**Search for a target longitudinal speed of sound among crystals of three elements**

We sought the crystal among 11 crystals of three elements whose longitudinal speed of sound is 3.461 km/s, within 0.050 km/s. The longitudinal speed of sound was calculated for one candidate at a time with Stillinger-Weber in LAMMPS 22 Jul 2025.

The table below lists the mean nearest-neighbour distance of each candidate, taken from earlier calculations.

<table>
<tr><th>candidate</th><th>structure</th><th>mean nearest-neighbour distance (Å)</th></tr>
<tr><td>Cd3Te2Se</td><td>I-4m2</td><td>2.724</td></tr>
<tr><td>Cd4Te3S</td><td>Pmm2</td><td>2.672</td></tr>
<tr><td>Hg7SeS6</td><td>Imm2</td><td>2.543</td></tr>
<tr><td>CdHg2Te3</td><td>Imm2</td><td>2.798</td></tr>
<tr><td>CdHgS2</td><td>P-4m2</td><td>2.530</td></tr>
<tr><td>Hg2TeS</td><td>R3m</td><td>2.603</td></tr>
<tr><td>Hg5Se4S</td><td>R3m</td><td>2.602</td></tr>
<tr><td>Cd6SeS5</td><td>P31m</td><td>2.533</td></tr>
<tr><td>Hg4Se3S</td><td>Cm</td><td>2.585</td></tr>
<tr><td>CdHg2S3</td><td>I-4m2</td><td>2.532</td></tr>
<tr><td>Zn2HgTe3</td><td>P1</td><td>2.740</td></tr>
</table>

The search is guided by a trend seen in earlier results for crystals of three elements. In these, a larger mean nearest-neighbour distance is mostly accompanied by a lower longitudinal speed of sound. Hg5Se4S was calculated first and gave a longitudinal speed of sound of 3.150 km/s. Since the value was below the target, we chose a crystal with a smaller mean nearest-neighbour distance. The choice was Hg7SeS6, at 2.543 Å, which gave 3.528 km/s. The last result exceeded the target. We therefore moved to a larger mean nearest-neighbour distance and calculated Hg4Se3S (2.585 Å), obtaining 3.176 km/s. After three runs, no candidate met the search criterion. The values obtained, together with the selection rule, place the mean nearest-neighbour distance of the sought crystal between 2.543 Å and 2.585 Å. No remaining untested crystal has a mean nearest-neighbour distance in that range. The nearest value, 3.528 km/s, was obtained for Hg7SeS6.